Picking a crystal by its density among crystals that contain mercury

The goal: among 10 crystals that contain mercury, find a density of 7.68 g/cm³. Within 0.20 g/cm³ is fine. The density comes from PBEsol, run in CP2K 2026.2, candidate by candidate. Here's the mean atomic mass of each candidate. That part is known already.

```
candidate	structure	mean atomic mass (u)
Hg4TeSe3	P-43m	146
MnHg	CsCl type	128
Hg2Pb2TeSe3	Fmm2	148
Hg2SnF6	P-31m	70
Zn2CdHgS4	P3m1	72
NaHg	Cmcm	112
Hg3Bi2	P-3m1	204
ZnCd4HgTe6	Pm	123
CdHgS2	R3m	94
HgSbS2	R-3m	97
```

In crystals that contain mercury, earlier results link the two. A higher mean atomic mass mostly means a higher density. We let that steer the choice.

The first run is CdHgS2, and it gives 6.12 g/cm³. Too low. So next we want a higher mean atomic mass. That's MnHg, at 128 u. It gives 11.98 g/cm³. Put a straight line through the last two results. It puts the target at a mean atomic mass of about 103 u. Of those left, HgSbS2 comes closest, at 97 u. It gives 7.02 g/cm³. A linear estimate from the last two results says: mean atomic mass near 101 u. The nearest candidate left is NaHg, with 112 u. Result: 7.79 g/cm³. That is within the tolerance of the target. So we have found it, after four runs.